## Search over pressure for a chosen change in volume per atom of Mo (bcc)

A change in volume per atom of -3.31 %, within 0.10 %, is targeted for Mo (bcc) by varying the pressure. All runs were made in the unnamed code with PBEsol. Only a fixed set of settings can be used for the runs, namely 2.5, 5, 7.5 and 10 GPa.

The initial run was done at 7.5 GPa and yields -2.49 %.

The value is above the target. Since a single run does not show which way to go, a second one was made at 5 GPa, giving -1.70 %.

A straight line through the last two runs reaches the target at about 10.1 GPa. The nearest available setting is 10 GPa, which gives -3.25 %.

The target of -3.31 % is thus met within tolerance, and the search stops here.